**Finding the strain along a shortest lattice vector under uniaxial stress that gives ZrSnTe2Se2 (single layer) a chosen work function**

We want the work function of ZrSnTe2Se2 (single layer) to equal 5.431 eV, within 0.006 eV. The setting we vary is the strain along a shortest lattice vector under uniaxial stress. Each run is a PBEsol calculation in VASP. Keep in mind that only a few settings are available. They are 0, +1.2, +2.4 and +4.8 %.

Our starting point is 0 %. There the calculation gives 5.409 eV. A result that is too low at the outermost setting leaves only one direction open. The subsequent run therefore used +2.4 %, for which the value was 5.458 eV. A linear estimate from the last two runs points to about +1.1 %. We cannot use that exact value. The closest setting is +1.2 %, and it gives 5.434 eV. This value lies within the tolerance. The search ends after three runs.